Dependence of the strain normal to the plane of NbAs (I4_1md) on biaxial strain in the (110) plane

The target is a strain normal to the plane of -0.8 % ± 0.1 % for NbAs (I4_1md). The biaxial strain in the (110) plane is varied, and each setting is evaluated with PBEsol in CP2K. Only the settings -2, -1, +1 and +2 % can be used for the runs.

The first run, at +1 %, gave -0.4 %. As the result is too high and a crystal that is stretched in a plane usually gets thinner across it, the search was moved accordingly. With +2 %, -0.8 % was obtained. This is within the tolerance of the target, and the search was ended after two runs.